This search asks at which biaxial strain in the (001) plane VAsO5 (Pmn2_1) reaches a density of 3.726 g/cm³, within 0.005 g/cm³. UPET with PET-OMat-S+D3(BJ) supplies the values. Only the settings -2.25, -1.5, -0.75 and 0 % are available for a run, and the search stays within them.

The first run, at 0 %, gives 3.686 g/cm³.

So far the value is too low. We know that stretching a crystal usually lowers its density. This points to -0.75 % as the next setting, and it yields 3.724 g/cm³.

This lies within the tolerance, so the search stops after two runs.